Calculations with r2SCAN+rVV10 in the unnamed plane-wave code, made for one candidate at a time, are to find which of 9 films that contain oxygen has an electron affinity of 3.79 eV, within 0.09 eV. All structures used here had first been relaxed with r2SCAN.

The table below lists the band gap of each candidate, taken from calculations made earlier.

| candidate | crystal structure | film | band gap (eV) |
|---|---|---|---|
| CdHClO(11-20) | P6_3mc | 5.5 Å | 3.45 |
| PbSO3(010) | P2_1/m | 5.3 Å | 3.75 |
| NbVO4(110) | I4_1md | 7.0 Å | 0.47 |
| CrIn2TeO8(010) | Cmmm | 3.4 Å | 0.25 |
| Ba2FeBiO6(110) | Fm-3m | 5.8 Å | 1.20 |
| NbNiO4(001) | P2/c | 9.9 Å | 0.58 |
| TaCrO4(110) | I4_1md | 4.6 Å | 1.80 |
| TaVO5(010) | P2_1/m | 5.6 Å | 2.44 |
| AlGaO3(010) | Cc | 11.2 Å | 3.64 |

Among films that contain oxygen, a larger band gap has mostly gone together with a smaller electron affinity in earlier results, and the choice of candidates follows this trend.

The first candidate is TaCrO4(110), whose electron affinity comes out as 4.75 eV. Too high a result calls for a larger band gap. The choice falls on CdHClO(11-20), whose band gap is 3.45 eV, and it gives 4.17 eV. The result is too high. The next candidate therefore has a larger band gap: PbSO3(010), at 3.75 eV, which gives 2.65 eV. A linear estimate from the last two results places the target near a band gap of 3.52 eV. The closest remaining candidate is AlGaO3(010), at 3.64 eV, which yields 3.76 eV. With this result the search is complete after four runs, and this crystal is the one sought.